**Setting the pressure to reach a chosen lattice parameter c in ScAlO3 (R-3c)**

We want to find the pressure at which the lattice parameter c of ScAlO3 (R-3c) reaches 12.0664 Å, within 0.0200 Å. We answer this with calculations using PBEsol in VASP 6.6.1. Only the following settings are possible for the runs: 0, 5, 10, 15 and 20 GPa.

We begin with a run at 0 GPa. It gives 12.4310 Å.

The value so far is too high. We know that pressure usually shortens the lattice parameters. So the next run used 5 GPa. It gave 12.2915 Å.

A linear estimate from the last two runs gives about 13.1 GPa. The closest setting we have is 15 GPa. The run there gives 12.0543 Å.

This result is within the tolerance. The search took three runs in total.